### Li3Au (Fm-3m): finding the strain along [001] under uniaxial stress that gives the wanted uniaxial stress

This report tracks a search: we vary the strain along [001] under uniaxial stress for Li3Au (Fm-3m) until its uniaxial stress reaches 0.212 GPa within 0.020 GPa, calculating with r2SCAN in the unnamed code. We restrict the search to -3, -1.5, +1.5 and +3 %, since the setup allows runs at these settings only.

We start at +1.5 % and get 0.119 GPa.

The current value is too low, and more stretching needs more tensile stress. The next run therefore uses +3 % and returns 0.206 GPa. This falls within the tolerance, which completes the search in two runs.